Search for the biaxial strain in the (100) plane at which ZrHf3Se8 (C2/m) reaches a given band gap

Task: find the biaxial strain in the (100) plane at which the band gap of ZrHf3Se8 (C2/m) reaches 1.166 eV, within 0.010 eV. Each run calculates the band gap with HSE06 in VASP 6.6.1. Before these calculations, each structure was relaxed with r2SCAN+D3(BJ). Only the settings -2, -1, 0, +1 and +2 % are available for runs.

At 0 %, the first calculation gives 1.082 eV.

The value is too low. With only one run the direction is unknown, so the next run probes +2 % and gives 1.166 eV. The run at +2 % gives 1.166 eV, which meets the target of 1.166 eV. The search took two runs.